Among 11 crystals that contain aluminium, a crystal with a minimum direct gap of 1.19 eV, within 0.09 eV, is sought. The candidates are calculated individually with PBE in VASP. The table below lists the volume per atom of each candidate, taken from previous calculations.

```
candidate        volume per atom (Å³)
GaAlAs2 (C2)                    23.65
Al8As7P (Pm)                    23.19
InAlN2 (P4/nmm)                 10.99
YAl4BN6 (P3m1)                  11.00
AlGa2P3 (Imm2)                  20.87
Al7InAs3P5 (Cm)                 22.47
ScAl3N4 (P-43m)                 11.61
Al3Sb2P (I-4m2)                 26.80
AlGaO3 (R-3c)                    9.51
AlCl3 (P321)                    22.15
ScAl5WO12 (P1)                   9.77
```

For crystals that contain aluminium, previous results indicate that the minimum direct gap is mostly smaller where the volume per atom is larger. The choice of candidates is guided accordingly. The first candidate is ScAl3N4, with a minimum direct gap of 3.67 eV. The last value being too high, Al3Sb2P follows, with a larger volume per atom of 26.80 Å³. It returns 0.82 eV. A linear estimate places the target at a volume per atom of about 24.83 Å³. The closest remaining choice, GaAlAs2 with 23.65 Å³, returns 0.90 eV. The result is too low, so a crystal with a smaller volume per atom is taken next: AlCl3, with a volume per atom of 22.15 Å³. It gives 2.69 eV. Drawing a straight line through the last two points gives a volume per atom of approximately 23.41 Å³. Among the candidates not yet calculated, Al8As7P (23.19 Å³) is nearest, and it gives 1.47 eV. For the target of 1.19 eV, the volume per atom should lie between 23.19 Å³ and 23.65 Å³, according to the results obtained and the rule applied throughout the search. No untried candidate falls within that window, and the search therefore ends here without a result. The closest value, 1.47 eV, was found for Al8As7P.